Tuning SrAg4PbO4 (C2) to a target band gap by way of the biaxial strain in the (010) plane

For SrAg4PbO4 (C2), the biaxial strain in the (010) plane is varied until the band gap is 1.774 eV within 0.007 eV. Each run is an LDA calculation in SIESTA. Before these runs, all structures were relaxed using PBE. The settings open to us are limited to -3, -1.5, 0, +1.5 and +3 %.

At +3 % the result is 1.819 eV. Result too high at the extreme setting used first. Only one side is left to try, starting with +1.5 %: 1.802 eV.

A straight line through the last two runs reaches the target at about −1.0 %. The nearest available setting is −1.5 %, which gives 1.736 eV. Following a straight line through the last two runs, about +0.2 % should hit the target. At 0 %, the nearest setting available, the result is 1.778 eV. This is within the tolerance, so the search ends.